This entry records a search among 16 crystals of three elements for one with a Debye temperature of 396 K, to within 10 K. Candidates are calculated one after another using PET-MAD-S 1.6 in UPET 0.3.1. The candidates and their volume per atom, as obtained in earlier calculations, are as follows.

| candidate | structure | volume per atom (Å³) |
|---|---|---|
| Si5GeSn2 | P3m1 | 23.6 |
| LiLaGa3 | I-4m2 | 19.8 |
| InCu2Sb | P-6m2 | 18.7 |
| Ti3PtS8 | R-3m | 19.7 |
| InIrBi | half-Heusler | 23.1 |
| Al7As6P | R3m | 22.6 |
| IrSbS | Pmn2_1 | 19.5 |
| GeSn6C5 | R3 | 17.8 |
| WMoC | I-4m2 | 12.4 |
| ZrAlAu | Imma | 17.9 |
| Si7SnC8 | Pm | 11.0 |
| TaNb3N5 | Cm | 11.2 |
| Ga2CdS4 | Ama2 | 23.0 |
| WSiGe | Cmme | 14.2 |
| Ta5VN6 | P-6 | 11.1 |
| Ga2BP3 | Cmc2_1 | 16.9 |

Earlier results for crystals of three elements show that those with a larger volume per atom mostly have a lower Debye temperature. This trend guides the choice of candidates here.

The first calculation, for Ta5VN6, yielded 526 K. The result exceeds the target. The next candidate is therefore WSiGe, whose volume per atom is larger at 14.2 Å³. Its result was 505 K. As the value is too high, the search moved to a larger volume per atom, choosing Ga2BP3 (16.9 Å³). The calculation gave 548 K. The result for Ga2BP3 moved away from the target, contrary to the rule of thumb. The volume per atom is evidently not the sole factor. The search continues. As the value is too high, the search moved to a larger volume per atom, choosing LiLaGa3 (19.8 Å³). The calculation gave 315 K. The straight line through the two latest results met the target at a volume per atom of about 18.8 Å³, and InCu2Sb, at 18.7 Å³, was the nearest candidate left. It gave 227 K. For InCu2Sb, the result moved in the wrong direction. This shows that the volume per atom is not all that matters. The search continues with the remaining candidates. As the value is too low, the search moved to a smaller volume per atom, choosing GeSn6C5 (17.8 Å³). The calculation gave 399 K. The result matches the target of 396 K, so this is the crystal that was looked for. The search took six runs.